Searching films that contain tantalum for a target density of states near the Fermi level

Among 14 films that contain tantalum, we look for a density of states near the Fermi level of 1.12 states/eV per atom, with a tolerance of 0.04 states/eV per atom. The density of states near the Fermi level is calculated with r2SCAN in VASP, one crystal after another. The mean nearest-neighbour distance of each candidate is known from previous calculations and is given in the table.

| candidate | crystal structure | film | mean nearest-neighbour distance (Å) |
|---|---|---|---|
| Ta2NbSi6(001) | C222 | 19.7 Å | 2.5760 |
| Ta2C(10-10) | CdI2 type | 10.7 Å | 2.1551 |
| TaWSi(010) | Ima2 | 9.0 Å | 2.5425 |
| TaC(110) | zinc blende | 13.6 Å | 2.0537 |
| Ta2NbC3(001) | Cmcm | 6.7 Å | 2.1571 |
| HfTa2Ge6(001) | C222 | 20.5 Å | 2.6699 |
| TaSiC2(11-20) | R3m | 8.0 Å | 1.9018 |
| TiTa2Si3Ge3(001) | C2 | 20.0 Å | 2.5950 |
| TaRu3(111) | Cu3Au type | 4.5 Å | 2.5568 |
| TiTaRu2(110) | P4/mmm | 4.3 Å | 2.5597 |
| TaWMo(100) | Fmm2 | 7.9 Å | 2.6165 |
| TaAsO(010) | P2_1/c | 8.4 Å | 2.1591 |
| TaW(100) | Cmmm | 9.6 Å | 2.7032 |
| MgTaN2(110) | P4/mmm | 10.9 Å | 2.1118 |

Earlier work on films that contain tantalum shows that their densities of states near the Fermi level mostly grow with their mean nearest-neighbour distances, so the mean nearest-neighbour distance of a candidate is a fair guide to its density of states near the Fermi level.

First we calculate TaC(110) and obtain 0.32 states/eV per atom.

This is too low, so we go to a crystal with a larger mean nearest-neighbour distance: TaW(100), whose mean nearest-neighbour distance is 2.7032 Å. It gives 1.14 states/eV per atom.

The search ends here, since this crystal is the one sought.